**Screening crystals that contain phosphorus for one particular elastic constant C11**

Here are 9 crystals that contain phosphorus. We want one whose elastic constant C11 comes to 327.7 GPa, within 10.0 GPa. Candidates are calculated one after another with PBEsol+D3 in SIESTA.

For each candidate, the mean nearest-neighbour distance comes from earlier calculations. They are listed below.

```
candidate    structure  mean nearest-neighbour distance (Å)
InP        zinc blende                                 2.55
Al3SbAsP          P3m1                                 2.45
AlTlAsP            R3m                                 2.44
AlInBiP           P3m1                                 2.51
GaP        zinc blende                                 2.36
AgBiPCl            R3m                                 2.71
SiBPN4              R3                                 1.50
BP         zinc blende                                 1.97
P2Te2Se           R-3m                                 2.71
```

The choice of candidates draws on a trend seen in crystals that contain phosphorus. There, a larger mean nearest-neighbour distance mostly goes with a lower elastic constant C11.

Starting with InP, we get 93.5 GPa.

This is below the target. A candidate with a smaller mean nearest-neighbour distance should help, and BP has one, at 1.97 Å. Its result is 333.7 GPa.

The result falls within the tolerance. This is the crystal the search set out to find.